At which strain along [001] under uniaxial stress does the density of Al4Sb2AsP (Cm) reach 3.741 g/cm³, within 0.006 g/cm³? Calculations with HSE06 in VASP answer this. Each candidate setting must come from this list: -3, -1.5, 0, +1.5 and +3 %.

Starting at +3 %, we get 3.711 g/cm³. The current value is too low. It is known that stretching a crystal usually lowers its density, so the search shifts to 0 % and finds 3.766 g/cm³. A linear estimate places the target around +1.4 %. We take the nearest setting, +1.5 %, and obtain 3.738 g/cm³. That meets the target of 3.741 g/cm³ within the tolerance, so no further runs are needed.